**Finding the strain along [0001] under uniaxial stress that gives GaInN2 (R3m) the wanted band gap**

Our question is this: which strain along [0001] under uniaxial stress brings the band gap of GaInN2 (R3m) to 0.500 eV, to within 0.004 eV? To find out, we run calculations with r2SCAN in VASP. The crystal structures themselves come from an earlier relaxation with PBEsol, a separate method. We can only run the calculations at the following settings: -0.5, 0, +0.5 and +1 %. Values in between are not available.

At 0 %, the first calculation gives 0.559 eV. The result is too high, but a single run does not show which way to move. A second run at -0.5 % gives 0.584 eV.

Following a straight line through the last two runs, the target should be at about +1.18 %. So we try +1 %, the nearest available setting, and get 0.503 eV. This result is within the tolerance, and we are done after three runs.

The runs described so far are gathered in the table below, from first to last.

```
strain (%),band gap (eV)
0,0.559
-0.5,0.584
1,0.503
```